## Thickness of a film with (11-20) faces needed to reach a target ionisation energy in MgCdSeS (P3m1)

At which thickness of a film with (11-20) faces does the ionisation energy of MgCdSeS (P3m1) reach 6.53 eV, within 0.01 eV? This is answered here by calculations with r2SCAN in the unnamed code. For this question, results exist at 4.2, 8.3, 12.5 and 16.7 Å only.

The first run, at 12.5 Å, gives 6.49 eV. The value falls short of the target, but from one run the direction cannot be known. A second run at 4.2 Å gives 6.61 eV.

With the target bracketed by the runs at 4.2 Å and 12.5 Å, the next setting is 8.3 Å, between them. This gives 6.53 eV. The value is within the tolerance, which completes the search after three runs.

The complete set of runs described here is given in the table that follows, in chronological order.

| thickness (Å) | ionisation energy (eV) |
|---|---|
| 12.5 | 6.49 |
| 4.2 | 6.61 |
| 8.3 | 6.53 |